Tuning the volume per atom of Ti2InC (P6_3/mmc) by biaxial strain in the (0001) plane

Which biaxial strain in the (0001) plane gives Ti2InC (P6_3/mmc) a volume per atom of 14.968 Å³? The tolerance is 0.040 Å³. Runs with PET-OMat-S in UPET settle this. Runs are available only at the following settings: -1, 0, +1 and +2 %.

Starting at +2 % gives a value of 15.710 Å³.
The value so far is too high. It is known that stretching a crystal usually gives it more volume. The next setting is chosen on the side this points to. That setting is 0 %. It gives 15.213 Å³.
Drawing a straight line through the last two results gives about -1.0 %. The closest setting available is -1 %. It yields 14.971 Å³.
The result matches the target of 14.968 Å³ within the tolerance. The search stops after three runs.